Suppose we need Ca2SiO4 (Pnma) with a minimum direct gap of 5.045 eV, within 0.008 eV. Which biaxial strain in the (001) plane achieves this? Calculations with r2SCAN in VASP 6.6.1 will tell. Calculations are available only at the following settings: -4.5, -3, -1.5 and 0 %.

The first run, at 0 %, gives 4.882 eV.

Since the opening run sat at an end of the available settings and fell short of the target, the search can move in one direction only. The next candidate is -3 %, which yields 5.001 eV.

From a linear estimate based on the last two results, the target lies near -4.1 %. At -4.5 %, the closest setting, the result is 5.042 eV.

Here the result meets the target within the tolerance, and the search is complete after three runs.